The density of Zn8TeSeS6 (Cm) is to be brought to 3.96 g/cm³, within 0.10 g/cm³, by a suitable choice of share of Zn replaced by Mg. The calculations use SevenNet-l3i5+D3(BJ) in SevenNet 0.13.0. The choice is limited to 0, 25, 62.5, 87.5 and 100 %, since these are the only settings at which runs can be made.

The search starts at 62.5 %, with a result of 3.27 g/cm³. This is too low. With only one run, the direction is not yet known, so a second run is made at 100 %. It gives 2.58 g/cm³. A linear estimate from the last two results places the target near 25 %, so the next run is at 25 %, the closest setting. It gives 4.03 g/cm³. The result lies within the tolerance, and the search stops here.